This search looks through 14 sheets that contain molybdenum for an ionisation energy of 9.2 eV, within 0.1 eV. I ran r2SCAN+D3(BJ) calculations in VASP for one candidate after another. The table below gives the mean nearest-neighbour distance of each candidate, taken from earlier calculations.

```
candidate          form  mean nearest-neighbour distance (Å)
W2MoS6     single layer                               2.4044
WMoSe2S2       3 layers                               2.4427
W2MoSe2S4  single layer                               2.4281
MoTeSe         3 layers                               2.5989
WMoSe4         3 layers                               2.5270
MoSeS      single layer                               2.4405
WMoTeSe3       2 layers                               2.5594
WMoS4          2 layers                               2.4015
ZrMo2O8        2 layers                               1.7828
MoTe4Br    single layer                               2.7623
MoSe2          5 layers                               2.5267
WMo3S8     single layer                               2.4007
WMo2Se6    single layer                               2.5272
MoS2           5 layers                               2.4008
```

To choose among the candidates, I rely on earlier results for sheets that contain molybdenum, which show that those with a larger mean nearest-neighbour distance mostly have a lower ionisation energy. I began with WMoS4, whose ionisation energy I calculated as 5.6 eV. The result is below the target. Next came ZrMo2O8, with a smaller mean nearest-neighbour distance of 1.7828 Å, which gave 9.2 eV. That matches the target of 9.2 eV within the tolerance, so this is the crystal I was after.